At what biaxial strain in the (001) plane does LuTa2InO8 (P2) arrive at a density of 8.798 g/cm³, give or take 0.020 g/cm³? The search below answers this with LDA calculations in the unnamed plane-wave code. Runs are available at -1.5, 0, +1.5 and +3 % and at no other settings.

To begin with, a run at 0 % gives 9.091 g/cm³.
It is known that stretching a crystal usually lowers its density. Since the value found so far is too high, the search shifts accordingly to +3 %, where the result is 8.796 g/cm³.
This is within the tolerance of the target value, so no further runs are needed.